## ZnCd3S4 (Cm): share of Zn replaced by Hg required for a specified density

For ZnCd3S4 (Cm), the share of Zn replaced by Hg is varied until the density reaches 4.457 g/cm³ within 0.040 g/cm³. All runs use PET-OMat-S in UPET. Runs are available only at the following settings: 0, 33.3, 66.7 and 100 %.

The initial run is made at 33.3 % and gives 4.752 g/cm³. Too high, but a single run cannot show which way to move. The second run, at 0 %, yields 4.481 g/cm³. The target of 4.457 g/cm³ is met within the tolerance after two runs.